**On the biaxial strain in the (10-10) plane required for a prescribed in-plane stress of La2O3 (P-3m1)**

For La2O3 (P-3m1), the biaxial strain in the (10-10) plane is sought that yields an in-plane stress of -2.60 GPa, with a tolerance of 0.40 GPa. Answers are obtained from LDA calculations carried out with the unnamed code. In the present work, only the settings -2.4, -1.2, +1.2 and +2.4 % were accessible to calculation.

A first calculation is made at +1.2 %, giving 1.56 GPa.

The value obtained so far is too high. Since more stretching needs more tensile stress, the next run used -2.4 %, which gave -3.66 GPa.

A linear estimate based on the last two runs places the target near -1.7 %. The closest available setting is -1.2 %, which yields -1.75 GPa.

Results for the neighbouring settings -2.4 % and -1.2 % lie on either side of the target of -2.60 GPa, and neither is within the tolerance. The best available setting is thus -1.2 %, which gives -1.75 GPa. Interpolating linearly between the two results yields an estimate of about -1.7 %.